We ask at which strain along [111] under uniaxial stress the minimum direct gap of BaSnO3 (cubic perovskite) reaches 3.287 eV, within 0.002 eV. GLLB-SC calculations in GPAW answer this. Before these calculations, all structures had been relaxed with PBEsol. Calculations are available only at -1, -0.5, 0, +0.5 and +1 %.

We start at 0 %. This gives 3.283 eV. This is too low. One run does not show which way to go. A second run at −0.5 % gives 3.294 eV. Between the neighbouring settings −0.5 % and 0 %, the result passes through the target of 3.287 eV. Neither setting is within the tolerance. The nearest result is 3.283 eV at 0 %. By linear interpolation, the target would be reached at about −0.18 %.